## Finding the share of Se replaced by S at which Ge2Sb2Se5 (Cm) reaches a given formation energy

The task is to find the share of Se replaced by S at which Ge2Sb2Se5 (Cm) has a formation energy of −0.271 eV/atom, within 0.006 eV/atom. For this, calculations are made with LDA in VASP. For this question, the settings at which runs can be carried out are 0, 40, 60, 80 and 100 %, and no others.

First, the calculation is run at 0 %, giving −0.208 eV/atom. The first run was made at an end of the range, and the value obtained was too high. Only the settings on one side therefore remain, so 60 % is tried next. It gives −0.271 eV/atom. The difference from the target, −0.271 eV/atom, is now within the tolerance, so the search can be ended.